This search varies the pressure for OsB2 (Pmmn) until its melting point comes within 9.00 K of 2205.17 K. Each run uses r2SCAN in VASP. Melting points come from a machine-learned potential, with a correction to r2SCAN. Runs are possible only at 0, 4, 8 and 12 GPa.

We start at 0 GPa and get 2131.34 K. The opening run takes an extreme setting. Its value comes out too low, so only the settings on one side stay in play. Next is 4 GPa, which gives 2209.34 K. This meets the target of 2205.17 K within the tolerance, and the search stops.